For GaAs (wurtzite), we want to find the biaxial strain in the (0001) plane at which the band gap comes to 1.24 eV, within 0.01 eV. We answer this with calculations using mBJ in VASP. These calculations did not relax the structures themselves. The structures had already been relaxed with PBEsol. It helps to know from the start that runs are possible only at -1.5, -0.75, 0, +0.75 and +1.5 % and at no setting in between.

We begin at +0.75 %. This first run gives 1.36 eV. So far the value is too high. To learn which way to move, we need a second point, and we take it at -0.75 %. The result is 1.48 eV. If we draw a straight line through the last two results, it meets the target at roughly +2.25 %. We take the closest available setting, +1.5 %, and get 1.24 eV. Because this is within the tolerance, the search is finished after three runs.